### A crystal with a wanted minimum direct gap among sheets that contain tungsten

The task is to find, among 14 sheets that contain tungsten, a crystal whose minimum direct gap is 1.41 eV within 0.03 eV. Each candidate is computed in turn with optB88-vdW in CP2K 2026.2.

Before starting, we collect the mean nearest-neighbour distance of each candidate from earlier calculations in a table.

```
candidate                   form  mean nearest-neighbour distance (Å)
WS2        turned 180°, S over S                               2.4266
WMoBr4O4                2 layers                               2.0629
WTeSe               single layer                               2.6377
WMoO4               single layer                               2.0290
WSeS                single layer                               2.4739
WTeS                single layer                               2.5511
W2SeS3                  2 layers                               2.4425
WMoSe4              single layer                               2.5731
WSe2                    2 layers                               2.5612
WMoTe4              single layer                               2.7856
W2Se3S              single layer                               2.4920
W2TeSe3             single layer                               2.5917
WTe2                    2 layers                               2.7666
WMoS4               single layer                               2.4181
```

Since earlier results for sheets that contain tungsten show that a larger mean nearest-neighbour distance mostly comes with a smaller minimum direct gap, the mean nearest-neighbour distance serves as a guide.

A first calculation on WMoS4 returns 1.71 eV. To bring the result down, the search picks a crystal with a larger mean nearest-neighbour distance: WTeSe (2.6377 Å). It gives 1.27 eV. The last two results, joined by a straight line, point to a mean nearest-neighbour distance of about 2.5678 Å. Nearest among those left is WMoSe4 (2.5731 Å), which yields 1.42 eV. That result matches the target of 1.41 eV, and the search stops after three runs.